## Pressure as a handle on the mean nearest-neighbour distance of Al3Ga3As2N4 (Amm2)

So, for Al3Ga3As2N4 (Amm2), we're looking for the pressure where the mean nearest-neighbour distance comes out at 1.9696 Å, within 0.0040 Å. Each run is a PBE calculation in CP2K. Our options for the calculation are 0, 5, 10 and 20 GPa. Any answer has to be one of these.

We start at 0 GPa and get 2.0416 Å. With the value too high, and given that pressure usually brings the atoms closer together, the next setting to try is 5 GPa. It gives 2.0178 Å. Right direction, but not far enough yet. Next is 10 GPa, further along, with 1.9994 Å. If the change were linear, the target would be at about 18.1 GPa. Nearest to that is 20 GPa, and the run there gives 1.9706 Å. Here the result is inside the tolerance, and the search is done after four runs.

Now lining up the runs in the order they were made gives the following table.

| pressure (GPa) | mean nearest-neighbour distance (Å) |
|---|---|
| 0 | 2.0416 |
| 5 | 2.0178 |
| 10 | 1.9994 |
| 20 | 1.9706 |